Calculations with HSE06@PBE in GPAW are used to find the biaxial strain in the (001) plane that brings the band gap of WMo3O12 (Pm) to 3.21 eV, within 0.03 eV. The geometries used here had been relaxed with rev-vdW-DF2. Calculations are available only at the following settings: 0, +1.5, +3 and +4.5 %.

At 0 %, the first run yields 2.92 eV. A value that is too low at an extreme setting leaves one direction open. The search moves to +1.5 %, which gives 3.19 eV. The result meets the target of 3.21 eV within the tolerance, so no further run is needed. The search took two runs.